This section searches 9 crystals of space group P4mm that contain palladium for a formation energy of -0.19 eV/atom, with a tolerance of 0.02 eV/atom. The formation energy is calculated for each candidate in turn, with r2SCAN in VASP 6.6.1. Earlier calculations provide the volume per atom for all candidates, shown in the table.

\begin{tabular}{lr}
\hline
candidate & volume per atom (Å³) \\
\hline
YPd3Ge & 18.242 \\
CoNi4Pd2Pt & 12.468 \\
Pd3PtSi4 & 14.318 \\
NiPdSi2 & 12.837 \\
Co2AgPd2Si5 & 13.209 \\
Co2Pd2Si5Ge & 13.038 \\
Pd3IrSi4 & 14.070 \\
FeNi4Pd2Pt & 12.559 \\
MnFeNiPd & 13.090 \\
\hline
\end{tabular}

The choice is guided by a trend seen in earlier results for crystals of space group P4mm that contain palladium: those with a larger volume per atom mostly show a lower formation energy.

1. First, Pd3PtSi4 is calculated. Its formation energy is -0.49 eV/atom.
2. That is too low, so a crystal with a smaller volume per atom comes next: CoNi4Pd2Pt, whose volume per atom is 12.468 Å³. It gives -0.02 eV/atom.
3. A straight line through the last two results puts the target at a volume per atom of about 13.137 Å³. Among the crystals left, MnFeNiPd comes nearest, at 13.090 Å³, and gives -0.19 eV/atom.

That matches the target of -0.19 eV/atom, and the search stops with this crystal.